## Searching among crystals of space group Cm for a crystal with a prescribed density

We search 12 crystals of space group Cm for a crystal with a density of 4.3 g/cm³, accepting deviations up to 0.1 g/cm³. Each candidate is calculated separately with PBEsol in VASP. The following table lists the mean atomic mass of each candidate, which is already known.

```
candidate     mean atomic mass (u)
Ga3In2Sb3As2                  95.4
AlIn3SbP3                     73.3
ScAl3GaInN6                   32.9
Ti2FeSeS3                     46.7
Al3Ga2Sb4As                   78.2
Ta3Nb2C5                      78.9
GeSnSb4S8                     66.8
Ga4BiSb3                     106.6
MgZn6CdO8                     41.1
Mg3Zn2CuO6                    30.3
Mg6SbAs3                      49.2
ScAl3N4                       22.7
```

The choice of candidate follows a trend seen in earlier results for crystals of space group Cm: where the mean atomic mass is higher, the density is mostly higher as well.

The search starts with Ti2FeSeS3, whose density is calculated to be 5.1 g/cm³. This is too high, so the next candidate should have a lower mean atomic mass. We choose ScAl3GaInN6, whose mean atomic mass is 32.9 u, and obtain 4.6 g/cm³. The straight line through the last two results hits the target near 24.6 u in mean atomic mass. Of the crystals left, ScAl3N4 is nearest, with 22.7 u. It comes out at 3.3 g/cm³. From the last two results on a straight line, the target lies at about 30.5 u in mean atomic mass. The run on Mg3Zn2CuO6 (30.3 u) gives 4.3 g/cm³. That agrees with the target of 4.3 g/cm³ closely enough, so this is the crystal in question, and the search stops.